## Tuning the minimum direct gap of BN (wurtzite) by shear strain between [1-100] and [11-20]

This page records a search for the shear strain between [1-100] and [11-20] that brings the minimum direct gap of BN (wurtzite) to 8.23 eV (tolerance 0.02 eV), using PBE as implemented in ABINIT. Structural relaxation was carried out beforehand with PBEsol, and the resulting structures were used without further change. The setting may take the values 0, +1.12, +2.25 and +3.38 % and no others.

A first calculation at 0 % gives a value of 8.28 eV. With the first run at the outermost setting and its value too high, only settings on the opposite side are left to consider. The next run, at +2.25 %, gives 8.06 eV. As 0 % and +2.25 % enclose the target, the search continues at +1.12 %, where the value is 8.23 eV. This result is close enough to the target, within the stated tolerance, and the search ends at this point.